Here the task was to find, among 11 silicon-doped crystals, a crystal with a substitution energy of 0.27 eV (tolerance 0.04 eV). We worked through them one by one with PET-OMat-S calculations in UPET.

From earlier calculations we already had the change in volume per atom of each candidate, listed below.

| candidate | crystal structure | defect | change in volume (%) |
|---|---|---|---|
| Ga6Sb5As | Cm | Si-doped, cell of 36 atoms | 0.05 |
| LiAl2Rh | Heusler | Si-doped, cell of 32 atoms | -0.51 |
| Ga2SbP | P3m1 | Si-doped, cell of 36 atoms | -0.03 |
| LaAl2Ge2 | P-3m1 | Si-doped, cell of 30 atoms | -0.36 |
| Ga3AlN4 | P-43m | Si-doped, cell of 32 atoms | -0.92 |
| NbAl10Mo | R-3 | Si-doped, cell of 48 atoms | -0.37 |
| Ga2InAs3 | Cmc2_1 | Si-doped, cell of 24 atoms | -0.06 |
| AlGa2As2P | I-4m2 | Si-doped, cell of 30 atoms | -0.36 |
| AlGa5As6 | R3 | Si-doped, cell of 24 atoms | -0.39 |
| ScNiSb | half-Heusler | Si-doped, cell of 24 atoms | -1.71 |
| Y2PCl3 | P4/mmm | Si-doped, cell of 24 atoms | 1.54 |

We relied on a trend from earlier results for silicon-doped crystals: a larger change in volume per atom mostly came with a higher substitution energy.

First up was Si-doped NbAl10Mo. Its substitution energy was 0.38 eV. That was too high, so the next crystal had a smaller change in volume per atom. It was Si-doped LiAl2Rh, with -0.51 %, and it gave 0.24 eV. That result met the target, and we were done after two runs.